Which of 11 crystals of space group R3m has an elastic constant C12 of 108.1 GPa within 5.0 GPa? To answer this, the elastic constant C12 was calculated candidate by candidate using PET-OMat-S in UPET. The candidates and their volumes per atom, as obtained in earlier calculations, are as follows.

| candidate | volume per atom (Å³) |
|---|---|
| Ga6BSb4As3 | 25.6 |
| LuFeCoO4 | 12.4 |
| ZrTa2Nb2N5 | 11.2 |
| Zn3Hg5Se7S | 27.5 |
| In2CS | 21.5 |
| Ta2AlC | 14.5 |
| Au3Pt4 | 16.5 |
| ZrHfNi2Sn2 | 19.1 |
| In4SbAs2P | 30.5 |
| Y3Sc3InN7 | 13.1 |
| Al5As2P3 | 21.9 |

The choice of candidates relied on earlier results for crystals of space group R3m, in which the elastic constant C12 is mostly lower where the volume per atom is larger.

The first candidate is ZrHfNi2Sn2, with an elastic constant C12 of 69.3 GPa. Since the value falls short of the target, Ta2AlC was taken next because of its smaller volume per atom of 14.5 Å³. The result is 106.9 GPa. This crystal is the one sought, and the search ends after two runs.